Which strain along [010] under uniaxial stress gives Al2In2P3N (Pmm2) a maximum zone-centre phonon frequency without LO shift of 640.51 cm⁻¹, to within 1.00 cm⁻¹? We find out by calculating with PBEsol in VASP. We can only run calculations at -3, -1.5, 0, +1.5 and +3 %, so those are the settings we have to work with.

Our first try is at +1.5 %, and it comes out at 637.79 cm⁻¹. We need a higher value but can't tell the direction from one run, so we check 0 %. It gives 643.56 cm⁻¹. Here the search runs out of settings. 640.51 cm⁻¹ sits between what 0 % and +1.5 % give, and those two are neighbours, but each falls outside the tolerance. The best we have is +1.5 % at 637.79 cm⁻¹. A straight line between their results crosses 640.51 cm⁻¹ near +0.8 %.